Among 10 crystals of space group Pm, a crystal with a formation energy of -0.90 eV/atom, within 0.02 eV/atom, is sought. Each formation energy comes from an r2SCAN+D3(BJ) calculation in VASP, done one candidate after another.

For the candidates, earlier calculations provide the mean nearest-neighbour distance listed here.

| candidate | mean nearest-neighbour distance (Å) |
|---|---|
| In8Te3Se3S2 | 2.6638 |
| VMo3S8 | 2.3812 |
| MoTeSe | 2.6247 |
| TaInSe2S2 | 2.5155 |
| BiSb3Te6 | 3.0128 |
| TaAlSe2S2 | 2.4535 |
| VMo3Te5S3 | 2.5364 |
| In8Se7S | 2.6217 |
| TaGaSe2S2 | 2.4119 |
| W2Mo2TeSe4S3 | 2.4684 |

Guiding the choice here is a trend from earlier results for crystals of space group Pm, in which a larger mean nearest-neighbour distance mostly comes with a higher formation energy.

For the first candidate, W2Mo2TeSe4S3, the result is -0.73 eV/atom.

Too high. Next comes VMo3S8, whose mean nearest-neighbour distance is smaller at 2.3812 Å, and it gives -0.89 eV/atom.

With the target of -0.90 eV/atom met within the tolerance, this crystal is the one that was looked for.